The question is which of 15 crystals of three elements has a minimum direct gap of 3.087 eV, within 0.100 eV. The minimum direct gap is calculated one candidate at a time with vdW-DF-cx in SIESTA. The geometries used here come from an earlier relaxation with PBEsol.

For every candidate, the mean atomic mass is known in advance. It is listed below.

```
candidate         mean atomic mass (u)
Si4Ge5Sn (Imm2)                     59
Hf3Si3N8 (R3)                       52
LiTaO3 (R3c)                        47
InAlN2 (R3m)                        42
GaAlN2 (I-42d)                      31
Ba2SnO4 (Pnma)                      65
MgGeN2 (Pna2_1)                     31
RhAsTe (P2_13)                     102
ZnGeO3 (R32)                        37
HfSi5N8 (I-4)                       31
MnGa2O4 (spinel)                    37
Ru8Si7Ge (R3)                       67
MoSiSn (P3_212)                     81
Si5GeN8 (I-4)                       23
HfSnO4 (P-4m2)                      60
```

Earlier results indicate a rule for crystals of three elements. Those with a higher mean atomic mass mostly show a smaller minimum direct gap. The search relies on this rule.

First, Ru8Si7Ge is calculated. The result is 0.309 eV. This is too low. A crystal with a lower mean atomic mass is next: Si5GeN8, with 23 u. It gives 3.802 eV. Too high, so we move to a higher mean atomic mass. The candidate is ZnGeO3, at 37 u. The calculation yields 1.888 eV. The value is below the target. The next candidate needs a lower mean atomic mass. GaAlN2 has 31 u and gives 3.041 eV. This matches the target of 3.087 eV within the tolerance. It is the crystal that was sought.